Locating a required substitution energy among zinc-doped crystals that contain oxygen

This experiment searches 12 zinc-doped crystals that contain oxygen for a substitution energy of 4.9 eV, with a tolerance of 0.2 eV. The substitution energy of each candidate is obtained separately with SevenNet-0 in SevenNet 0.13.0.

The change in volume per atom of each candidate is known from earlier calculations and is listed below.

```
candidate,crystal structure,defect,change in volume (%)
MgO,rock salt,"Zn-doped, cell of 32 atoms",0.442
InCu3O2,R-3m,"Zn-doped, cell of 24 atoms",-2.339
SrLaGaO4,I4mm,"Zn-doped, cell of 35 atoms",1.064
InCuO2,R-3m,"Zn-doped, cell of 28 atoms",-2.268
AlGaCu2O4,P-3m1,"Zn-doped, cell of 32 atoms",0.400
Al2GaInO6,R3,"Zn-doped, cell of 40 atoms",1.124
Mg2Al3GaO8,C2/m,"Zn-doped, cell of 28 atoms",0.489
Al2O3,R3m,"Zn-doped, cell of 35 atoms",1.807
AlAgO2,R-3m,"Zn-doped, cell of 28 atoms",1.556
ScGa2InO6,R3,"Zn-doped, cell of 40 atoms",-0.319
TaNbAl2O8,Cm,"Zn-doped, cell of 36 atoms",2.397
ScAlIn2O6,R3,"Zn-doped, cell of 40 atoms",2.023
```

Earlier work on zinc-doped crystals that contain oxygen shows that a larger change in volume per atom is mostly found together with a higher substitution energy, and this is used to direct the search.

The calculation of Zn-doped AlGaCu2O4, as first candidate, yields −0.2 eV. Too low. Moving to a larger change in volume per atom, the search takes Zn-doped TaNbAl2O8, whose change in volume per atom is 2.397 %, and obtains 5.5 eV. A straight line through the last two results puts the target at a change in volume per atom of about 2.187 %. Of the remaining candidates, Zn-doped ScAlIn2O6 (2.023 %) comes nearest, and it gives 4.9 eV. This is the crystal that was sought, and the search ends.